## MgCl2 (rutile): density as controlled by biaxial strain in the (001) plane

The question addressed here is what biaxial strain in the (001) plane gives MgCl2 (rutile) a density of 2.373 g/cm³, to within 0.006 g/cm³. Each step is a calculation with MACE-MPA-0, carried out in MACE 0.3.16. The available settings are limited to -2, -1, 0, +1 and +2 %.

Starting at 0 %, the value obtained is 2.342 g/cm³. The current value is too low, and stretching a crystal usually lowers its density. The search therefore continued with -1 %, which produced 2.370 g/cm³. As this is close enough to the target of 2.373 g/cm³, no further runs were needed.